The aim is the share of Se replaced by S that brings the birefringence of MgSe (NiAs type) to -0.0083, within 0.0008. Calculations with HLE16 in VASP 6.6.1 answer this. Prior to these calculations, the structures were relaxed with r2SCAN. Calculations are available only at 0, 16.7, 83.3 and 100 %.

At 0 %, the first run yields -0.0237. The first run used an extreme setting and gave a value below the target, so only settings on one side remain. The next is 16.7 %, which gives -0.0218. The step was in the right direction but too short. Going further, to 100 %, gives -0.0082. This lies within tolerance, so the search stops after three runs. An interpolation between the runs puts exactly -0.0083 at about 99.4 %.

For reference, the complete sequence of runs is tabulated below.

| share replaced (%) | birefringence, extraordinary less ordinary index |
|---|---|
| 0 | −0.0237 |
| 16.7 | −0.0218 |
| 100 | −0.0082 |